## Biaxial strain in the (0001) plane as a control on the mean nearest-neighbour distance of GaAlN2 (P3m1)

Our target is a mean nearest-neighbour distance of 1.9247 Å for GaAlN2 (P3m1), within 0.0010 Å. We vary the biaxial strain in the (0001) plane and calculate each setting with PET-MAD-S 1.6 in UPET 0.3.1. We restrict the search to -1, 0, +1 and +2 %, since these are the only settings at which a run is possible.

The first run, at 0 %, gives 1.9118 Å. So far the result is too low. We know that stretching a crystal usually moves its atoms apart. This points us to +1 %, and the run there gives 1.9185 Å. We fit a straight line to the last two runs and read off about +1.9 %. The run at +2 %, nearest to that, gives 1.9252 Å. This result meets the target within the tolerance, and the search ends.